I now ask what pressure brings the maximum zone-centre phonon frequency without LO shift of TiTaRu2 (P4/mmm) to 275.93 cm⁻¹, allowing a tolerance of 0.90 cm⁻¹. To find out, I carried out a series of r2SCAN calculations in VASP 6.6.1. The available data are limited to the settings 0, 2, 4 and 8 GPa.

The first run, at 4 GPa, gives 280.35 cm⁻¹.

Being above the target, this result calls for a second run to establish the direction. At 2 GPa I obtain 275.41 cm⁻¹.

This meets the target of 275.93 cm⁻¹ within the tolerance, which concludes the search.

By interpolation, the setting that gives exactly 275.93 cm⁻¹ lies near 2.21 GPa.